We look for the biaxial strain in the (10-10) plane at which InCuO2 (R-3m) has a density of 6.38 g/cm³, within 0.01 g/cm³, and run PBEsol calculations in VASP 6.6.1 to find it. We can run the calculations only at -1, -0.5, 0, +0.5 and +1 %.

Our first run uses -1 % and returns 6.44 g/cm³. So far the result is too high. We know that stretching a crystal usually lowers its density, so the next run uses -0.5 % and gives 6.41 g/cm³. Fitting a straight line to the last two runs puts the target near 0.00 %. We take 0 %, the closest setting, which yields 6.38 g/cm³. That is close enough to the target of 6.38 g/cm³, and the search ends.